### Control of band gap in Cd2TeSe (P3m1) by thickness of a film with (11-20) faces

The aim is to find the thickness of a film with (11-20) faces that brings the band gap of Cd2TeSe (P3m1) to 2.15 eV with a tolerance of 0.05 eV. Calculations are carried out at the PBE level in GPAW. Runs are available exclusively at 4.5, 6.8, 9.1 and 11.3 Å, and no intermediate settings were examined.

An initial run at 6.8 Å yields 1.67 eV. The value is too low. Since one run alone does not show which way to proceed, a further run is made at 9.1 Å, which yields 1.48 eV.

The last step went the wrong way, so 4.5 Å, on the other side, is tried next, returning 2.15 eV. As this matches 2.15 eV within the tolerance, the procedure is complete after three runs.